In this section I look for the strain along [1-100] under uniaxial stress that brings the volume per atom of MoBr3 (P6_3/mcm) to 27.19 Å³, within 0.04 Å³, with calculations done in GPAW at the PBE+D3(BJ) level. Only the settings -4.5, -3, -1.5 and 0 % were available for the runs.

A first run was made at 0 % and gave 27.98 Å³. Physics gives a clear hint here: stretching a crystal usually gives it more volume. With the value too high, the next setting to try was -1.5 %, and it produced 27.69 Å³. From a linear estimate based on the last two runs, the target should be reached at about -4.1 %. Running at the nearest available setting, -4.5 %, gives 27.17 Å³. This meets the target of 27.19 Å³ within the tolerance, which brought the search to an end.

Every run described in this section appears in the table below, ordered from first to last.

| strain (%) | volume per atom (Å³) |
|---|---|
| 0 | 27.98 |
| -1.5 | 27.69 |
| -4.5 | 27.17 |